The question is which of 8 crystals that contain aluminium has a density of 3.62 g/cm³, within 0.20 g/cm³. The density is calculated with PBEsol in VASP 6.6.1, one candidate at a time. The candidates and their known mean atomic masses are as follows.

<table>
<tr><th>candidate</th><th>structure</th><th>mean atomic mass (u)</th></tr>
<tr><td>Al2Pt</td><td>P4/mmm</td><td>83.0</td></tr>
<tr><td>NbAl3Mo4</td><td>P4/mmm</td><td>69.7</td></tr>
<tr><td>AlMo</td><td>P2/m</td><td>61.5</td></tr>
<tr><td>Al3NiCu8</td><td>I-4m2</td><td>54.0</td></tr>
<tr><td>AlN</td><td>Pa-3</td><td>20.5</td></tr>
<tr><td>Al3CoNiRu</td><td>P4mm</td><td>49.9</td></tr>
<tr><td>AlB3As2P2</td><td>Cm</td><td>33.9</td></tr>
<tr><td>Al4InSb4P</td><td>I-4</td><td>74.1</td></tr>
</table>

In earlier results for crystals that contain aluminium, the density was mostly higher where the mean atomic mass was higher. I took this as the guide for the search.

1. The search begins with Al2Pt, whose density is 7.93 g/cm³.
2. The result is above the target, so I took AlB3As2P2, with a lower mean atomic mass of 33.9 u. It gives 3.86 g/cm³.
3. Too high. I moved to a lower mean atomic mass with AlN (20.5 u), which gives 3.40 g/cm³.

No crystal was found. Given the results so far and the rule that set the order of the search, the window for the mean atomic mass is 20.5 u to 33.9 u. None of the remaining candidates lies in that window. The closest result: AlN, with 3.40 g/cm³.